The task is set for ScGe2SbTe5 (P3m1). At which biaxial strain in the (0001) plane does its band gap come to 0.396 eV, within 0.007 eV? Calculations with rVV10 in the unnamed plane-wave code are used to answer this. No settings other than 0, +1.2, +2.4 and +3.6 % can be used for the runs.

The starting point is 0 %. There, 0.427 eV is found. Too high a value was returned by the first run. That run had been made at an extreme setting. For this reason the remaining candidates all lie on one side, and +2.4 % is taken next. The result is 0.327 eV. The last two runs are joined by a straight line. It meets the target at about +0.7 %. At +1.2 %, the nearest setting, 0.394 eV is found. This lies within the tolerance of the target. The search is finished after three runs.